## A search of films that contain germanium for a given ionisation energy

Among 12 films that contain germanium, one is to be found whose ionisation energy equals 4.41 eV within a tolerance of 0.10 eV. The candidates are calculated one after another, with PBE in CP2K. The calculations were performed on structures previously relaxed with r2SCAN. Earlier calculations provide the band gap for every candidate, as given in the following table.

| candidate | crystal structure | film | band gap (eV) |
|---|---|---|---|
| ZrGeO4(010) | Cmmm | 6.7 Å | 1.76 |
| TiGeO4(010) | Cmmm | 6.5 Å | 1.77 |
| Si5Ge(100) | Imm2 | 7.8 Å, H-capped | 1.34 |
| Si3Ge2Sn(11-20) | P3m1 | 8.1 Å, H-capped | 1.22 |
| Si2GeSn(11-20) | P3m1 | 6.2 Å, H-capped | 2.06 |
| SiGeO4(110) | I4_1md | 8.6 Å | 3.01 |
| Ge2SnTe2Se(11-20) | P3m1 | 8.4 Å | 0.80 |
| Si2Ge3Sn(100) | I-4m2 | 4.1 Å, H-capped | 1.47 |
| SiGe(10-10) | P6_3mc | 10.2 Å, H-capped | 0.79 |
| GeO2(001) | P4_12_12 | 18.0 Å | 2.17 |
| Si3Ge(110) | Cmcm | 19.0 Å, H-capped | 0.86 |
| GeSnO4(001) | I4_1/a | 10.7 Å | 1.36 |

For films that contain germanium, earlier results indicate that the ionisation energy is mostly higher where the band gap is larger. This trend is used in choosing the next candidate.

A first calculation is made for Si2GeSn(11-20), giving 4.89 eV. Since the result exceeds the target, the next candidate should have a smaller band gap. TiGeO4(010) is chosen (1.77 eV), and 7.77 eV is obtained. The rule of thumb is not followed by TiGeO4(010), whose result lies further from the target. Factors other than the band gap must therefore play a part, and the search is continued. As the result is too high, Ge2SnTe2Se(11-20) is taken next, its band gap of 0.80 eV being smaller. The calculation gives 4.92 eV. The value lies above the target. A candidate with a smaller band gap is therefore needed, and SiGe(10-10), with 0.79 eV, is calculated, giving 4.41 eV. This result is within the tolerance of the target, so the search among the crystals is complete.